### Screening crystals of space group P-1 for a prescribed volume per atom

Calculations with PET-OMat-S in UPET are used to search 11 crystals of space group P-1 for one with a volume per atom of 17.45 Å³, within 0.30 Å³. Only one candidate is calculated at a time. The following table gives the known mean atomic mass of every candidate.

```json
[
  {"candidate": "Al2AgAu", "mean atomic mass (u)": 89.70},
  {"candidate": "NaVH3O", "mean atomic mass (u)": 15.49},
  {"candidate": "LaMnFeIr2As12", "mean atomic mass (u)": 90.19},
  {"candidate": "Pb5TeS4", "mean atomic mass (u)": 129.18},
  {"candidate": "CoCuAs4", "mean atomic mass (u)": 70.36},
  {"candidate": "Li2NiW2O8", "mean atomic mass (u)": 43.71},
  {"candidate": "La2FeCoO6", "mean atomic mass (u)": 48.86},
  {"candidate": "Ca4HfN4", "mean atomic mass (u)": 43.87},
  {"candidate": "NaTaH3O", "mean atomic mass (u)": 37.16},
  {"candidate": "MgMnW2O8", "mean atomic mass (u)": 47.91},
  {"candidate": "NaNbH3O", "mean atomic mass (u)": 22.49}
]
```

Earlier results for crystals of space group P-1 show a tendency for a higher mean atomic mass to go with a larger volume per atom, and this tendency guides the search. For NaTaH3O, taken first, the volume per atom comes out as 11.71 Å³. This is too low, so a crystal with a higher mean atomic mass is taken next: CoCuAs4, whose mean atomic mass is 70.36 u. It gives 17.73 Å³. Since the target of 17.45 Å³ is met within the tolerance, this crystal is taken as the answer.